Among 11 crystals of space group R-3m, we look for one with a mean nearest-neighbour distance of 2.90 Å within 0.04 Å, calculating the mean nearest-neighbour distance with LDA in CP2K for one candidate at a time. Each candidate comes with a known mean atomic mass, collected in the table below.

```
candidate  mean atomic mass (u)
Cd6BiAs3                 110.82
Tl4C3                    121.94
Ga2Bi2Te3                134.32
AlBN2                     16.45
In2PN                     68.66
InAlN2                    42.45
Y2Te2S                    93.01
MgAl                      25.64
YScAl2N4                  30.48
B6O                       11.55
Zn5TeS4                   58.27
```

For crystals of space group R-3m, earlier results link a higher mean atomic mass to a mostly larger mean nearest-neighbour distance, and the search relies on this link.

The search starts at In2PN, whose mean nearest-neighbour distance is 2.47 Å.

Since the result is too low, the next candidate has a higher mean atomic mass. We choose Tl4C3 (121.94 u) and obtain 2.30 Å.

The result for Tl4C3 goes against the rule of thumb and away from the target, showing that the mean atomic mass does not settle the question alone. To bring the result up, we take a crystal with a higher mean atomic mass, namely Ga2Bi2Te3 at 134.32 u. Its result is 2.86 Å.

The value lies within the tolerance, so this is the crystal in question and no further candidates need checking.